Which of 10 crystals that contain silicon has a minimum direct gap of 1.512 eV, within 0.100 eV? The minimum direct gap is calculated with r2SCAN in GPAW 26.7.0, one candidate at a time. The structures used here are PBEsol relaxations. Known mean atomic mass of the candidates:

| candidate | mean atomic mass (u) |
|---|---|
| SnSiO4 (P2_1) | 35.13 |
| SiGe (Cc) | 50.36 |
| SiGe5 (Imm2) | 65.21 |
| SiSnC2 (P6_3mc) | 42.70 |
| Si14GeSn (P-42m) | 36.53 |
| Si5Sn (P3m1) | 43.19 |
| SiSnC2 (P3m1) | 42.70 |
| ZnSiP2 (I-42d) | 38.85 |
| Si6GeSn (Pm) | 44.98 |
| SiO2 (I4_1/amd) | 20.03 |

For crystals that contain silicon, earlier results link a higher mean atomic mass to a smaller minimum direct gap in most cases, which helps pick the next candidate.

Starting with SiGe gives 0.846 eV. That is too low, so the next candidate has a lower mean atomic mass: Si6GeSn, at 44.98 u. It gives 0.498 eV. Si6GeSn goes against the rule of thumb: its result lies further from the target. The mean atomic mass alone does not decide. The search goes on. Since the value is too low, ZnSiP2 is tried next for its lower mean atomic mass of 38.85 u. It gives 1.537 eV. This is the crystal that was looked for, so the search ends.